Which of 9 crystals that contain tungsten has a mean nearest-neighbour distance of 2.53 Å, within 0.03 Å? The mean nearest-neighbour distance is calculated with PET-OMAD-S in UPET, one candidate at a time. The candidates and their known mean atomic mass:

| candidate | structure | mean atomic mass (u) |
|---|---|---|
| WAs2 | I4/mmm | 111.23 |
| WMo | P3m1 | 139.90 |
| WMo3 | P4/mmm | 117.92 |
| Nb3WO8 | C2/m | 49.21 |
| WSnO5 | Pmn2_1 | 54.65 |
| WMoO5 | Amm2 | 51.40 |
| TaW | P4/nmm | 182.39 |
| TiNbWSi6 | P2 | 54.79 |
| TiTaRuW | F-43m | 128.43 |

The mean atomic mass serves as a guide here, since earlier results for crystals that contain tungsten show that a higher mean atomic mass mostly comes with a larger mean nearest-neighbour distance.

TiTaRuW comes first and gives 2.71 Å. The result is above the target. We move to a lower mean atomic mass and take WAs2 (111.23 u), which gives 2.65 Å. Too high, so next comes a crystal with a lower mean atomic mass: TiNbWSi6, at 54.79 u. It gives 2.53 Å. This crystal matches the target value 2.53 Å, so the search stops after three runs.